Candidates are taken from 10 crystals that contain nickel and calculated one by one with SevenNet 0.13.0 at the SevenNet-0 level, until one has a shear modulus within 2.00 GPa of 19.96 GPa.

Table: formation energy per candidate, from earlier calculations.

```json
[
  {"candidate": "AlCoNi", "structure": "half-Heusler", "formation energy (eV/atom)": -0.01},
  {"candidate": "FeCoNi2Si8", "structure": "Cm", "formation energy (eV/atom)": -0.43},
  {"candidate": "MnCoNi5Ir", "structure": "Pmmm", "formation energy (eV/atom)": 0.00},
  {"candidate": "FeNiPtIr", "structure": "P2/m", "formation energy (eV/atom)": -0.03},
  {"candidate": "MnCoNi5Pt", "structure": "Pmmm", "formation energy (eV/atom)": -0.03},
  {"candidate": "CoNiCu2", "structure": "Imm2", "formation energy (eV/atom)": 0.09},
  {"candidate": "YTiCoNi", "structure": "Pmc2_1", "formation energy (eV/atom)": -0.24},
  {"candidate": "Ni3PdGe4", "structure": "Pm", "formation energy (eV/atom)": -0.34},
  {"candidate": "TaAlCoNi", "structure": "P4mm", "formation energy (eV/atom)": -0.46},
  {"candidate": "Co3Ni4Cu", "structure": "P2/m", "formation energy (eV/atom)": 0.05}
]
```

Earlier results for crystals that contain nickel show that those with a higher formation energy mostly have a higher shear modulus. This guides the choice of candidates.

The first candidate is MnCoNi5Ir. Its shear modulus is 61.40 GPa.

Too high. Next candidate with a lower formation energy: FeCoNi2Si8 (−0.43 eV/atom), result 18.17 GPa.

Search complete: this crystal meets 19.96 GPa.